For TaAgW3 (Cm), the aim is a lattice parameter a of 13.146 Å, within 0.006 Å, and the quantity to be varied is the pressure. The calculations were carried out at the PBEsol level in VASP 6.6.1. Calculations are, however, available only at 0, 2.5, 5 and 7.5 GPa, so the answer must be drawn from these settings alone.

We begin at 0 GPa, which gives 13.276 Å. Because pressure usually shortens the lattice parameters, a value that is too high indicates which side of the range to explore. The next run, at 2.5 GPa, yields 13.232 Å. Drawing a straight line through the two most recent results, one expects the target at roughly 7.4 GPa. At 7.5 GPa, the nearest available setting, the value is 13.149 Å. This falls within the tolerance, and the search concludes after three runs.